Using PBEsol in the unnamed plane-wave code, we look for a crystal with a density of 8.16 g/cm³, within 0.20 g/cm³, among 12 crystals of three elements. The candidates are calculated one by one.

For every candidate, the mean atomic mass is known in advance. Here are the values:

```
candidate           mean atomic mass (u)
La5Pb3C (P6_3/mcm)                   148
Mn2NiPd (P4/mmm)                      69
LaY3O6 (P3m1)                         50
Al3Co3Ni2 (P4mm)                      47
LaMnSi (P4/nmm)                       74
PbSeS (Ima2)                         106
Ni8Si3Ge (Pm)                         52
SrTiO3 (P4mm)                         37
Fe3Ni8Pt (Pmmm)                       69
NiPtGe (P4/nmm)                      109
ScAl3O6 (R3)                          22
Ge2SiN4 (P2_1/m)                      33
```

To choose the next candidate, we use a trend seen in earlier results for crystals of three elements: those with a higher mean atomic mass mostly have a higher density.

For LaY3O6, our first candidate, the calculation gives 5.98 g/cm³. The value is too low, so we choose Mn2NiPd, which has a higher mean atomic mass of 69 u. The calculation gives 8.72 g/cm³. The value is too high, so we choose Ni8Si3Ge, which has a lower mean atomic mass of 52 u. The calculation gives 8.01 g/cm³. This lies within the tolerance of the target, so we have found our crystal.